We want to know at which biaxial strain in the (001) plane the band gap of Al4N3F3 (C2) reaches 2.91 eV, within 0.01 eV. We answer this with PBE calculations in Quantum ESPRESSO. Runs are available at -2, -1, 0, +1 and +2 % and at no other settings.

The first run, at +2 %, gives 2.73 eV. With the starting setting at the edge of what is available and its result below the target, the search can only proceed in one direction. It moves to 0 %, where the calculation returns 2.87 eV.

Fitting a straight line through the last two runs, we expect the target near −0.6 %. The closest setting available is −1 %, and there the result is 2.93 eV. No setting reaches the target of 2.91 eV. It lies between the results for the neighbouring settings −1 % and 0 %, but neither is within the tolerance. The closest is −1 %, with 2.93 eV. A straight line between the two results would reach the target at about −0.7 %.